## Screening crystals that contain nitrogen by Young's modulus

There are 16 crystals that contain nitrogen to choose from, and the aim is a Young's modulus of 99.8 GPa, within 10.0 GPa. Each candidate's Young's modulus is computed separately at the PET-OMat-S level in UPET 0.3.1.

Earlier calculations give the formation energy of each candidate, as listed in the table below.

```
candidate   structure  formation energy (eV/atom)
Ti4CN3         P4/mmm                     -1.5754
HfVN2            Imm2                     -1.2800
TaMo5N6            Cm                     -0.5409
Zr2GaInN4        Cmmm                     -0.6931
Ta2Nb4CN2          C2                     -0.7690
AlBAsN           P3m1                     -0.5598
HfVN2          P4/mmm                     -1.3763
Hf2CN          P4/mmm                     -1.4699
YInB2N4            Cm                     -0.4866
Ta2NbCr3N6       P31m                     -0.6526
TaMoCN           Pmm2                     -0.6899
ZnCd3N          Pm-3m                      0.4774
TaNbCN           Pmma                     -0.8157
Nb3CN             R3m                     -0.7007
Sc2AlInN4        C2/m                     -1.1338
Co2IN            P3m1                      0.3515
```

In earlier results for crystals that contain nitrogen, the formation energies and Young's moduli have mostly moved in opposite directions, a higher formation energy usually meaning a lower Young's modulus. The selection follows this pattern.

Starting with AlBAsN, one obtains a Young's modulus of 232.5 GPa. This is too high, so a crystal with a higher formation energy is taken next: Co2IN, whose formation energy is 0.3515 eV/atom. It gives 66.8 GPa. To raise the result, a candidate with a lower formation energy is needed, and YInB2N4 (-0.4866 eV/atom) is calculated next, giving 97.3 GPa. The target of 99.8 GPa is matched to within the tolerance, and the search among the crystals stops here.